**Searching among crystals that contain cobalt for a wanted maximum lasting d-shell moment**

Out of 11 crystals that contain cobalt, we look for a crystal whose maximum lasting d-shell moment comes to 0.39 μB, allowing 0.08 μB. Its maximum lasting d-shell moment is computed candidate by candidate with PBEsol+DMFT in w2dynamics 1.1.5 on the bands of Quantum ESPRESSO 7.5. It should be kept in mind that the geometries come from a prior relaxation with PBEsol. DMFT describes the paramagnet at 600 K. From earlier calculations, we know the maximum instantaneous d-shell moment of each candidate. The values are collected in the table below.

```
candidate   structure  max. instantaneous moment of a d shell (μB)
Co2NiPt          Amm2                                        1.714
GaCo3Ge2       P6/mmm                                        1.384
Co2NiRh          Pmm2                                        1.672
Mn2Al3Co       P4/mmm                                        2.726
Mn2AlCo4Ge     P4/nmm                                        3.528
Fe2CoPd        I4/mmm                                        2.629
Ga2CoNi        P4/mmm                                        1.376
Mn2CoPt        P4/mmm                                        2.904
Co3Cu5           P2/m                                        1.646
CaCoNiSn2       I-4m2                                        1.450
CoNi3Ag4          R3m                                        1.867
```

Earlier results for crystals that contain cobalt show that those with a larger maximum instantaneous d-shell moment mostly have a larger maximum lasting d-shell moment as well. This trend guides the choice of which candidate to try next.

The search begins with Co3Cu5, which yields 1.05 μB. Because the last value is too high, the next candidate should have a smaller maximum instantaneous d-shell moment. Ga2CoNi, at 1.376 μB, is chosen and yields 0.19 μB. If the last two results are joined by a straight line, the target falls at a maximum instantaneous d-shell moment of about 1.439 μB. The nearest candidate still available is CaCoNiSn2, at 1.450 μB, with a result of 0.50 μB. That result is too high, so a crystal with a smaller maximum instantaneous d-shell moment comes next: GaCo3Ge2, whose maximum instantaneous d-shell moment is 1.384 μB. It gives 0.27 μB. At this point the search comes to an end without finding the crystal it was after. Both the guiding rule and the earlier results indicate a maximum instantaneous d-shell moment between 1.384 μB and 1.450 μB, but among the candidates not yet tried there is none whose maximum instantaneous d-shell moment lies between these bounds. The closest of the computed values was that of CaCoNiSn2, namely 0.50 μB.